I looked for the biaxial strain in the (001) plane at which MgSiO3 (C2/c) has a density of 3.04 g/cm³, within 0.01 g/cm³. The runs used PET-MAD-S 1.6 in UPET 0.3.1. The calculations can only be done at -3, -1.5, 0, +1.5 and +3 %, so those are the values to pick from.

I began with a run at 0 %. It came out at 3.10 g/cm³. The value is too high. From physics, stretching a crystal usually lowers its density. So the next run uses +1.5 %. The result is 3.04 g/cm³. This lies within the tolerance of the target. The search took two runs.